Choice of pressure to reach a specified lattice parameter b for NiAg5Sn2 (Pmm2)

This section determines, by LDA calculations in VASP 6.6.1, the pressure that brings the lattice parameter b of NiAg5Sn2 (Pmm2) to 5.5949 Å with a tolerance of 0.0070 Å. The set of permitted settings is limited to 0, 3, 6, 9 and 12 GPa, and any run must use one of these.

Starting at 0 GPa yields 5.6798 Å. It is known that pressure usually shortens the lattice parameters. With the present value too high, the search therefore moves to 6 GPa, which returns 5.5986 Å. That lies within tolerance of the target of 5.5949 Å, and the search stops after two runs.